This search varies the share of S replaced by Se for MgHgS2 (P-4m2) until its lattice parameter a comes within 0.01 Å of 4.13 Å. Each run uses PBEsol in VASP. Runs are possible only at 0, 25, 75 and 100 %.

The first run, at 75 %, gives 4.26 Å.
The value is too high. To learn which way it moves, we run at 100 % as well and obtain 4.30 Å.
Moving this way takes us away from the target. At 25 %, on the opposite side, we get 4.16 Å.
A straight line through the last two results puts the target at roughly 9 %. At 0 %, the nearest setting available, the value is 4.11 Å.
0 % and 25 % sit next to each other in the list of settings. Their results enclose 4.13 Å, but each misses it by more than the tolerance. The search stops here with 0 % as the closest, at 4.11 Å. A straight line between the two points crosses the target near 10 %.